Identification of a crystal with the required volume per atom among crystals that contain titanium

Which of 15 crystals that contain titanium has a volume per atom of 15.9 Å³, within 0.7 Å³? Candidates are calculated one after another with PBEsol in VASP.

Each candidate is listed below together with its known mean atomic mass.

| candidate | structure | mean atomic mass (u) |
|---|---|---|
| TiTe2 | P4/mmm | 101.0 |
| Ti2Sn | P6_3/mmc | 71.5 |
| TiRh3 | Cu3Au type | 89.1 |
| TiSi3 | Cu3Au type | 33.0 |
| TiO | P4/mmm | 31.9 |
| MgTiS3 | cubic perovskite | 33.7 |
| TiB2 | P6/mmm | 23.2 |
| Hf3TiO8 | Cmmm | 59.3 |
| TiTe2 | fluorite | 101.0 |
| Ti2CS | P6_3/mmc | 35.0 |
| Ti3Ta | Cu3Au type | 81.1 |
| Ba2TiO4 | P4/mmm | 55.2 |
| Ba3Sr5Ti8O24 | P2 | 40.4 |
| TiPd | CsCl type | 77.1 |
| TiSi3O8 | Cmmm | 21.7 |

Among crystals that contain titanium, a higher mean atomic mass has mostly been found together with a larger volume per atom in earlier calculations, and the search is guided accordingly.

For TiTe2 (fluorite), the first candidate, the volume per atom comes out as 25.8 Å³.

The result is too high. Ba2TiO4, whose mean atomic mass is lower at 55.2 u, follows and gives 21.0 Å³.

Too high. A lower mean atomic mass is chosen next, that of TiO (31.9 u), which yields 15.8 Å³.

This matches 15.9 Å³ within the tolerance, so the search is concluded with this crystal.